There are 10 crystals of three elements. We need one with a minimum direct gap of 2.20 eV within 0.10 eV. Each candidate is run separately with r2SCAN+D3(BJ) in the unnamed plane-wave code.

From earlier calculations, the formation energy of every candidate is known. It is listed below.

```
candidate  structure  formation energy (eV/atom)
Ga4Se3S         P3m1                      -0.713
LaSbO4          Pbcn                      -2.614
Na6CdCl8       Fm-3m                      -2.017
MgZn2N2        P-3m1                      -0.366
YSc4N5          C2/m                      -2.192
HfGeO4          Cmmm                      -2.748
TeH6C8          P2_1                       0.029
Zr3HfSe12         Cm                      -1.232
Sb4TeSe5          Cm                      -0.251
HfSeS           C2/m                      -1.718
```

For crystals of three elements, earlier results show a trend: those with a higher formation energy mostly have a smaller minimum direct gap. The search uses this. First candidate: Zr3HfSe12. Its minimum direct gap is 0.89 eV. Too low. We choose YSc4N5, with a lower formation energy of -2.192 eV/atom. It gives 1.16 eV. The value falls short. A crystal with a lower formation energy should help. HfGeO4, at -2.748 eV/atom, gives 2.29 eV. This is the crystal that was looked for. The search ends after three runs.